**Tuning the mean nearest-neighbour distance of Ga3As2P (Cc) by biaxial strain in the (010) plane**

Using VASP with PBEsol, we search for the biaxial strain in the (010) plane giving Ga3As2P (Cc) a mean nearest-neighbour distance of 2.4091 Å, within 0.0010 Å. Only the settings 0, +0.75, +1.5 and +2.25 % are available for runs.

At 0 %, the first result is 2.3881 Å. It is known that stretching a crystal usually moves its atoms apart. As the current value is too low, the search moves to +1.5 % and obtains 2.4023 Å.

From a straight line through the two latest results, the target should lie near +2.22 %. The closest setting, +2.25 %, gives 2.4086 Å. The target of 2.4091 Å is thus met within the tolerance after three runs.